The aim is to determine the biaxial strain in the (0001) plane at which the strain normal to the plane of SnSe2 (CdI2 type) reaches 0.665 % to within 0.100 %. The question is addressed through calculations with MACE-MPA-0+D3(BJ) in MACE 0.3.16. Runs were possible at -2, -1, +1 and +2 % only, and the discussion below is confined to these settings.

The first calculation, at +2 %, gives -1.733 %. At +1 %, the calculation gives -0.794 %. This setting was selected because the preceding value was too low and because a crystal that is stretched in a plane usually gets thinner across it. A linear estimate based on the last two runs places the target near -0.6 %. The closest setting that can be used is -1 %, and there the result is 0.640 %. The value of 0.640 % obtained at -1 % meets the target. The search thus concludes after three runs.